Our goal is a product of resistivity and mean free path of 8.51 ×10⁻¹⁶ Ω m², within 0.10 ×10⁻¹⁶ Ω m², among 11 crystals of space group P-62m. We run PBEsol in VASP on one candidate at a time. For each candidate, the volume per atom is known from previous calculations:

| candidate | volume per atom (Å³) |
|---|---|
| NaLi5 | 22.79 |
| Pt5Mo | 15.00 |
| Mg5Zn | 20.56 |
| CoRu2 | 12.28 |
| InCu5 | 12.88 |
| Pd5Mo | 14.52 |
| AlCu5 | 11.77 |
| AlAu5 | 16.60 |
| AlAg5 | 16.32 |
| AlRu5 | 13.44 |
| Rh5Mo | 13.71 |

Among crystals of space group P-62m, a larger volume per atom mostly goes with a larger product of resistivity and mean free path, according to earlier results. That helps us decide which candidate to try.

First we calculate AlCu5 and get 8.10 ×10⁻¹⁶ Ω m².

We are below the target. The next crystal, InCu5, has a larger volume per atom (12.88 Å³) and gives 8.48 ×10⁻¹⁶ Ω m².

This is the crystal we were looking for, so the search stops here.